Determination of the strain along [100] under uniaxial stress at which BaAgSeF (P4/nmm) attains a prescribed minimum direct gap

This problem asks for the strain along [100] under uniaxial stress that brings the minimum direct gap of BaAgSeF (P4/nmm) to 1.70 eV, within 0.01 eV. Each run is an r2SCAN calculation in the unnamed plane-wave code. Runs are possible at 0, +1, +2 and +3 %, and at no intermediate or other setting.

A first run is made at 0 %. It gives 1.75 eV. The first run, at the extreme setting, gave a value that was too high, which leaves only one direction open. The run at +1 % comes next and yields 1.72 eV. A straight line through the last two runs reaches the target at about +1.7 %. The nearest available setting is +2 %, which gives 1.70 eV. This is within the tolerance, and the search ends here.